I looked for the biaxial strain in the (001) plane at which the strain normal to the plane of Ti3PdSi4 (Pm) comes to 3.3 %, within 0.3 %, using PBEsol in VASP. We can only run the calculations at -2, -1, +1 and +2 %.

The first run, at +1 %, gives -1.4 %.

The value so far is too low. Since a crystal that is stretched in a plane usually gets thinner across it, the next run was -2 %, which gave 3.2 %. The result is within the tolerance. The search is finished after two runs.